## Screening crystals that contain selenium by band gap

Which of 10 crystals that contain selenium has a band gap of 0.92 eV, within 0.05 eV? We calculate the band gap candidate by candidate with LDA in Elk 10.4.9. We take the crystal structures as relaxed with PBE and do not relax them again.

For each candidate we already know the mean atomic mass, given below:

| candidate | structure | mean atomic mass (u) |
|---|---|---|
| ZnSe | wurtzite | 72 |
| ZnCd2Se3 | I-4m2 | 88 |
| MgZn2CdTe2Se2 | Cmm2 | 85 |
| Zn3CdTe2Se2 | Cmm2 | 90 |
| YHSe | P-6m2 | 56 |
| MgSe | wurtzite | 52 |
| CdSe | zinc blende | 96 |
| GeSn2Se3 | P-3m1 | 91 |
| CdSnSeS | P4/mmm | 86 |
| HgCdSe2 | P-4m2 | 118 |

Among crystals that contain selenium, a higher mean atomic mass has mostly gone together with a smaller band gap in earlier results, and the search makes use of this.

We start with HgCdSe2. The calculation gives 0.00 eV.

To raise the result, we pick CdSe, whose mean atomic mass is lower at 96 u. The calculation gives 0.23 eV.

This is too low, so we take a crystal with a lower mean atomic mass next: ZnSe, whose mean atomic mass is 72 u. It gives 0.93 eV.

The result lies within the tolerance. We take this crystal as the answer and end the search.